### Search over pressure for a chosen change in volume per atom of LiAuO (Fddd)

We want the pressure at which LiAuO (Fddd) has a change in volume per atom of -13.7 %, to within 0.5 %. To find it we run r2SCAN in the unnamed code at several settings. Only 5, 10, 15 and 20 GPa are available as settings for a run.

We start at 5 GPa and get -5.6 %. Because the first run already used an extreme setting and its value was too high, the search can only move in one direction. We tried 15 GPa next, which gives -13.5 %. That meets the target: at 15 GPa the result is -13.5 %, after two runs in total.